Suppose we want the density of B2PN (R3m) to be 3.295 g/cm³, within 0.010 g/cm³. At which biaxial strain in the (0001) plane does this happen? We find out through calculations with LDA, run in GPAW. Only -2, -1, 0, +1 and +2 % are available as settings for the runs, and any answer must be chosen from among them.

To get started, we calculate at 0 % and obtain 3.245 g/cm³. Because the current value is too low, we need to push it the other way. Here a basic physical fact helps: stretching a crystal usually lowers its density. Following it, we choose -2 % and obtain 3.358 g/cm³.

Using a straight line through the last two points, we estimate that the target lies at about -0.9 %. The run at -1 %, the nearest available setting, yields 3.300 g/cm³. The result lies within the tolerance, which means the search is finished. Reaching 3.295 g/cm³ took three runs.